We search 12 tantalum-doped crystals that contain oxygen for a substitution energy of 1.80 eV within 0.30 eV, running PET-OMat-S in UPET 0.3.1 on one candidate after another.

For each candidate, the change in volume per atom is known from earlier calculations and appears in the following table.

| candidate | crystal structure | defect | change in volume (%) |
|---|---|---|---|
| MgTi2CdO6 | R3 | Ta-doped, cell of 40 atoms | 0.8 |
| MgSnO3 | R-3 | Ta-doped, cell of 40 atoms | -0.6 |
| Zr2SiGeO8 | I-4 | Ta-doped, cell of 24 atoms | -1.9 |
| ZnSnO3 | R3c | Ta-doped, cell of 40 atoms | -0.1 |
| BaSn2PbO6 | I-42m | Ta-doped, cell of 30 atoms | 0.2 |
| CaIrO3 | Cmcm | Ta-doped, cell of 30 atoms | 1.0 |
| Ba2TiSnO6 | Fm-3m | Ta-doped, cell of 40 atoms | -0.4 |
| Zr3HfO8 | I-42m | Ta-doped, cell of 48 atoms | -0.8 |
| Hf2SiGeO8 | I-4 | Ta-doped, cell of 24 atoms | -1.3 |
| ZrHf3O8 | P-4m2 | Ta-doped, cell of 48 atoms | -0.8 |
| MgTiO3 | R3c | Ta-doped, cell of 40 atoms | 0.5 |
| TiSe2O6 | P2_1/c | Ta-doped, cell of 36 atoms | 0.9 |

Earlier results for tantalum-doped crystals that contain oxygen show that a larger change in volume per atom mostly goes with a lower substitution energy. This guides the choice of the next candidate. The first candidate is Ta-doped BaSn2PbO6, with a substitution energy of -4.55 eV. That is too low, so the next candidate has a smaller change in volume per atom: Ta-doped Hf2SiGeO8, at -1.3 %. It gives 3.45 eV. To bring the value down, we pick a crystal with a larger change in volume per atom, Ta-doped Zr3HfO8 at -0.8 %. It gives 1.86 eV. That result matches the target within the tolerance, and this crystal is the one the search looks for.